Calculations with PBEsol in VASP determine at which biaxial strain in the (001) plane the minimum direct gap of BiCl3 (ReO3 type) reaches 1.105 eV within 0.010 eV. Calculations are available only at -2, -1, 0, +1 and +2 %.

Starting at 0 %, the result is 1.053 eV. This falls short of the target, and a single point does not show which way to move. A run at -1 % gives 0.921 eV. Wrong direction, so we turn to +1 %, on the other side, which gives 1.081 eV. Right direction, but not far enough. The next run, at +2 %, gives 1.106 eV. The result matches the target of 1.105 eV within tolerance, and no further runs are needed.